We want the strain along [010] under uniaxial stress at which Ta2Nb2AsP3 (C2) has a density of 9.428 g/cm³, to within 0.007 g/cm³, and we find it with PBEsol calculations in VASP. Results can be obtained for -3, -2, -1 and 0 % and nothing in between.

To begin with, a run at −1 % gives 9.385 g/cm³. Physics gives a clear hint here, since stretching a crystal usually lowers its density. As the value so far is too low, the next step is −2 %, which yields 9.432 g/cm³. This is close enough to the target of 9.428 g/cm³, and the search stops. An interpolation between the runs suggests that exactly 9.428 g/cm³ would come at about −1.91 %.